I wanted one of 13 crystals that contain germanium with an effective hole mass of 1.381 mₑ, within 0.070 mₑ. The candidates were calculated one by one with PBE in SIESTA 5.4.2. Structural relaxation was done separately, with r2SCAN, before any of these values were calculated.

The table below lists the band gap of each candidate, as known from earlier calculations.

```
candidate	band gap (eV)
MgCdGeSnO6 (R3)	1.588
MgZrCdGeO6 (R3)	3.126
MgGe2SnN4 (Cm)	0.849
Si4GeSn2PbO16 (Cm)	1.429
Mg2TiGeO6 (R3)	3.249
MgHfCdGeO6 (R3)	3.056
Si9Ge2Sn (Cm)	0.346
MgCdSiGeO6 (R3)	2.686
Si2GeSnO8 (Pm)	2.204
HfSi2GeO8 (Pmmm)	1.577
TiGe3O8 (C2/m)	1.617
ZrHfGe2O6 (P4mm)	1.425
Sc2GeTe2Se2 (I-4m2)	0.423
```

Among crystals that contain germanium, the earlier data show band gap and effective hole mass mostly rising together: a larger band gap usually means a larger effective hole mass. The choice of candidates follows that. First up: MgHfCdGeO6, with an effective hole mass of 2.124 mₑ. Since the result is above the target, I picked a crystal with a smaller band gap, Si2GeSnO8 with 2.204 eV, and got 1.394 mₑ. It's within the tolerance, so this is the one. Total: two runs.